# Locating the biaxial strain in the (001) plane at which Cu2AuSn3 (Cm) attains a target density

We determine the biaxial strain in the (001) plane at which the density of Cu2AuSn3 (Cm) reaches 8.951 g/cm³ to within 0.010 g/cm³, using PBE calculations in the unnamed code. No settings other than -1.5, -0.75, 0, +0.75 and +1.5 % were included in the calculations.

The search begins at 0 %, where the value is 9.008 g/cm³. The result to date is too high. It is established that stretching a crystal usually lowers its density, so the search continues with +1.5 %, for which a value of 8.880 g/cm³ is obtained. A straight line through the last two runs reaches the target at approximately +0.67 %. The nearest available setting, +0.75 %, gives 8.946 g/cm³. The result agrees with 8.951 g/cm³ to within the tolerance, so the search ends here, after three runs in total.